# Finding the pressure that gives YNbO4 (I-4m2) a chosen band gap

Our goal: tune the pressure until the band gap of YNbO4 (I-4m2) comes to 1.87 eV, to within 0.01 eV. Each run is a PBE calculation done in CP2K 2026.2. The crystal structures were relaxed beforehand with PBEsol, and these calculations start from those structures. The settings we can run are 0, 4, 8 and 12 GPa, and those are the only ones available to us.

The first run is at 0 GPa, and it gives 1.84 eV. Since the first run sat at one end of the range and its value was already too low, there is only one direction left to go. So we move to 4 GPa, which gives 1.88 eV. This is close enough to 1.87 eV, and we can stop after two runs.